For Si5C7 (Amm2), the pressure giving a density of 2.527 g/cm³, within 0.009 g/cm³, is located through LDA calculations in CP2K. Only the following settings are available for runs: 0, 0.5, 1, 1.5 and 2 GPa.

The first run, at 0 GPa, gives 2.441 g/cm³. The current value is too low, and pressure raises the density. The search therefore moves to 1 GPa. The result there is 2.531 g/cm³. The result lies within the tolerance, and no further runs are needed. An interpolation between runs puts the exact value of 2.527 g/cm³ near 0.956 GPa.